One candidate at a time, the band gap of 11 crystals that contain scandium is calculated with PBEsol in Quantum ESPRESSO until one lies within 0.1 eV of 3.5 eV. Each candidate's formation energy, known from earlier calculations, appears in the following table.

| candidate | structure | formation energy (eV/atom) |
|---|---|---|
| ScHfSi | P6_3/mmc | -0.5545 |
| ScV3As5 | P-62m | 0.0351 |
| ScGa3B3 | R3m | 0.2765 |
| Sc2Ga5InN8 | P-42m | -0.7560 |
| Sc6Al4GaInN12 | P-1 | -1.4412 |
| Sc3GaN4 | C2/c | -1.5777 |
| Sc2Si2O7 | C2/m | -3.2712 |
| Sc2GeS4 | I-4m2 | -1.4241 |
| LaScTaNbO8 | P1 | -3.1701 |
| ScZrPd4 | F-43m | -0.6014 |
| Sc3InN4 | Pm-3m | -1.4917 |

Earlier results for crystals that contain scandium show that those with a higher formation energy mostly have a smaller band gap, and this guides the choice.

The first candidate is Sc2Ga5InN8, with a band gap of 2.0 eV. Since the result is below the target, the next candidate has a lower formation energy. The choice is Sc3InN4 (-1.4917 eV/atom), which gives 0.3 eV. Against the rule of thumb, Sc3InN4 takes the result further from the target. The formation energy alone does not decide, and the search goes on. With the result too low, LaScTaNbO8 is chosen for its lower formation energy of -3.1701 eV/atom. It yields 3.5 eV. This crystal is the one the search was looking for, found after three runs.